### The strain along [001] under uniaxial stress at which LaN (rock salt) reaches a given transverse strain

Let us ask at what strain along [001] under uniaxial stress the transverse strain of LaN (rock salt) equals 0.55 %, allowing a tolerance of 0.07 %. The answer comes from calculations with LDA, made in Quantum ESPRESSO. For this question the available settings are -2.4, -1.2, +1.2 and +2.4 %, and the answer must be drawn from among them.

At +1.2 %, the starting point, the result is -0.33 %. The value so far is too low. Since a crystal that is stretched in one direction usually shrinks across it, the next setting lies on the side that corrects this, and it is -2.4 %. It gives 0.71 %.

Between the results at -2.4 % and +1.2 % lies the target, so we calculate next at -1.2 %, which lies between them, and find 0.35 %. The available settings do not allow the target of 0.55 % to be met within the tolerance. The two neighbouring settings -2.4 % and -1.2 % bracket it, and -2.4 % comes nearer, with 0.71 %. A straight line between their results meets the target at about -1.9 %.